Which of 12 crystals that contain phosphorus has a density of 2.8 g/cm³, within 0.1 g/cm³? Candidates are calculated one after another with PBEsol in Quantum ESPRESSO 7.5. For every candidate the mean atomic mass is already available:

```
candidate         mean atomic mass (u)
CdSiP2 (I-42d)                      51
Al6AsP5 (P3m1)                      33
ZnSiP2 (I-42d)                      39
Al4SbP3 (Amm2)                      40
AlGaBP3 (P3m1)                      33
Ga4SbAs2P (Amm2)                    73
Al3Sb3As4P2 (Cm)                    67
AlB3P4 (P-43m)                      23
In2AsP (Cm)                         84
Al2GaIn4P7 (R3m)                    57
AlIn3As3P (Pm)                      78
Al3AsP2 (I-4m2)                     36
```

For crystals that contain phosphorus, earlier results show that the density is mostly higher where the mean atomic mass is higher. This rule guides which candidate comes next. AlIn3As3P comes first. Its density is 5.0 g/cm³. With the result too high, Al6AsP5 is chosen for its lower mean atomic mass of 33 u. It returns 2.6 g/cm³. A straight line through the last two results puts the target at a mean atomic mass of about 37 u. Of the remaining candidates, Al3AsP2 comes nearest (36 u) and gives 2.8 g/cm³. This crystal matches the target of 2.8 g/cm³ and is the one that was looked for. The search ends after three runs.